It is asked at which share of Si replaced by C the mean nearest-neighbour distance of Si (diamond) reaches 1.7040 Å, within 0.0400 Å. The question is answered by calculations with LDA in ABINIT. The settings open to calculation are restricted to 0, 37.5, 62.5, 87.5 and 100 %.

The starting point is 0 %, for which 2.3358 Å is found. The first run was made at the outermost setting available, and the value it gave lies above the target. Only settings on one side therefore remain, and the next run is made at 37.5 %, which gives 1.9711 Å. A linear estimate from the last two runs places the target at about 65 %. The run is therefore made at 62.5 %, the nearest available setting, and yields 1.7222 Å. The deviation from the target of 1.7040 Å is within the tolerance, so the search stops here, after three runs in all.